Among 10 crystals of space group R3, one with a shear modulus of 16 GPa is wanted, to within 3 GPa. The shear modulus is obtained for each candidate in turn with SevenNet-0+D3(BJ), using SevenNet 0.13.0.

Values of the mean nearest-neighbour distance for all candidates, obtained in earlier calculations, are collected in the table below.

| candidate | mean nearest-neighbour distance (Å) |
|---|---|
| Zn2HgO3 | 2.0324 |
| LaY2ScO6 | 2.1961 |
| KNaNb2O6 | 2.0320 |
| LuIn3O6 | 2.1487 |
| Mg2HfSiO6 | 1.8866 |
| Zn2SiSnO6 | 1.8854 |
| Sc2I3Br3 | 2.7343 |
| LiTa2AuO6 | 2.0110 |
| Mg2TiSiO6 | 1.8614 |
| Sc2Br3Cl3 | 2.5492 |

In earlier results for crystals of space group R3, a lower shear modulus was mostly found where the mean nearest-neighbour distance was larger. This relation, limited to crystals of space group R3, is used to select candidates.

The first candidate is Mg2HfSiO6, with a shear modulus of 87 GPa. Too high, so the search moves to a larger mean nearest-neighbour distance. Sc2Br3Cl3, at 2.5492 Å, yields 7 GPa. The value is too low. A crystal with a smaller mean nearest-neighbour distance is taken next, LaY2ScO6 (2.1961 Å), and gives 52 GPa. Summary of the unsuccessful search: according to the rule used and the results to date, the required mean nearest-neighbour distance lies between 2.1961 Å and 2.5492 Å. No candidate left untried falls in that range. Closest value: 7 GPa, obtained for Sc2Br3Cl3.